This memo covers a search through 11 crystals that contain sulfur for a mean nearest-neighbour distance of 2.228 Å, with a tolerance of 0.010 Å. I run BEEF-vdW calculations in VASP on one candidate at a time.

The mean atomic mass is already known for every candidate and is listed below.

\begin{tabular}{lrr}
\hline
candidate & structure & mean atomic mass (u) \\
\hline
CuInS2 & P-4m2 & 60.6 \\
VS2 & rutile & 38.4 \\
PbSeS & Ima2 & 106.1 \\
Pt4SeS3 & Pm-3m & 119.4 \\
CdS & P4\_2/mnm & 72.2 \\
AgHgSI & Pmma & 116.9 \\
ZnCu2SnSe3S & Cm & 72.5 \\
Y2Si2S7 & C2/m & 41.7 \\
Cu2ZnSnS4 & I-42m & 54.9 \\
BS & NiAs type & 21.4 \\
TiS2 & R-3m & 37.3 \\
\hline
\end{tabular}

Earlier results for crystals that contain sulfur show that those with a higher mean atomic mass mostly have a larger mean nearest-neighbour distance. I used this to guide the choice. Starting with AgHgSI, I obtain a mean nearest-neighbour distance of 2.638 Å. The value lies above the target, which points to a lower mean atomic mass. The next candidate is BS, with 21.4 u, and it yields 2.220 Å. The result meets the target value 2.228 Å, so this is the crystal I was looking for.